The aim is to find the pressure at which Rb2SeI3Cl3 (R3m) has an effective hole mass of 0.676 mₑ, to within 0.006 mₑ. Calculations use PBEsol in VASP. Calculations can be done at 0, 2, 4 and 6 GPa only.

First run: 0 GPa, giving 0.870 mₑ. The starting setting was at the edge of the range, and its value is too high. So the search can only move one way. Next is 4 GPa, with a result of 0.688 mₑ. The step helped but was not enough. A run further on, at 6 GPa, gives 0.672 mₑ. The result meets the target of 0.676 mₑ within the tolerance. The search ends after three runs.